Calculations with PBEsol in the unnamed plane-wave code were used to find the share of Ti replaced by Nb giving Ti3Co4Ag (C2/m) a volume per atom of 13.530 Å³, within 0.050 Å³. The set of settings was fixed in advance at 0, 33.3, 66.7, 83.3 and 100 %, so runs could be made at these values only.

A first run at 100 % gave 13.709 Å³.

After the first run at an extreme setting gave a value that was too high, the search was limited to settings on one side. The result for 83.3 % was 13.519 Å³. The value lay within the tolerance, which ended the search.